Task: among 15 crystals that contain barium, identify one whose density of states near the Fermi level is 0.22 states/eV per atom to within 0.03 states/eV per atom. The density of states near the Fermi level is obtained with PBEsol calculations in FLEUR, one crystal at a time.

The mean atomic mass, already known for each candidate, is listed below.

| candidate | mean atomic mass (u) |
|---|---|
| Ba2TiNbO6 (P4/mmm) | 51.14 |
| Ba2Hg (I4/mmm) | 158.42 |
| Ba2ZrNbO6 (Fm-3m) | 55.48 |
| Ba3Ca (Cu3Au type) | 113.02 |
| BaRh2P2 (I4/mmm) | 81.02 |
| Ba2TiMoS6 (P-3m1) | 61.08 |
| BaHg2P2 (P-3m1) | 120.09 |
| BaZrAl6 (P4/mmm) | 48.81 |
| BaSrSi4 (P2/m) | 56.22 |
| Ba2CdTeS6 (I4/m) | 70.70 |
| BaNi2As2 (I4/mmm) | 80.91 |
| BaZrIn6 (P4/mmm) | 114.68 |
| BaZrGa6 (P4/mmm) | 80.86 |
| BaFe2P2 (I4/mmm) | 62.19 |
| BaHgAs (P6_3/mmc) | 137.61 |

We are guided by earlier results for crystals that contain barium: where the mean atomic mass is higher, the density of states near the Fermi level is mostly higher as well.

Candidate 1 is Ba2Hg, with a density of states near the Fermi level of 0.98 states/eV per atom. The value is too high. Moving to a lower mean atomic mass, BaZrIn6 (114.68 u) gives 0.50 states/eV per atom. A linear estimate from the last two results gives a mean atomic mass of roughly 89.17 u. The closest remaining candidate is BaRh2P2, at 81.02 u, which gives 0.62 states/eV per atom. Contrary to the rule of thumb, BaRh2P2 took the result further from the target. The mean atomic mass alone does not decide the matter, and we go on. Since the value exceeds the target, we choose a lower mean atomic mass: Ba2TiNbO6 (51.14 u), which gives 0.20 states/eV per atom. The result agrees with the target of 0.22 states/eV per atom within the tolerance, so this is the crystal sought.